Problem: find the pressure for which the mean nearest-neighbour distance of InSiPb (P6_3/mmc) is 3.0731 Å, within 0.0020 Å. Method: calculations with PBE, carried out in VASP 6.6.1. The available settings are 0, 0.5, 1 and 1.5 GPa, and no other values can be run.

We start at 1.5 GPa. The result is 3.0481 Å.

It is known that pressure usually brings the atoms closer together. Since the value so far is too low, this points the search toward 0.5 GPa, and that setting gives 3.0683 Å.

The direction was right, the step too short. A run at 0 GPa, further in the same direction, gives 3.0792 Å.

Between the neighbouring settings 0 GPa and 0.5 GPa the result passes the target of 3.0731 Å, but neither of them lands within the tolerance. Of the two, 0.5 GPa comes closest, giving 3.0683 Å. Drawing a straight line between the two results, the target would be reached at about 0.28 GPa.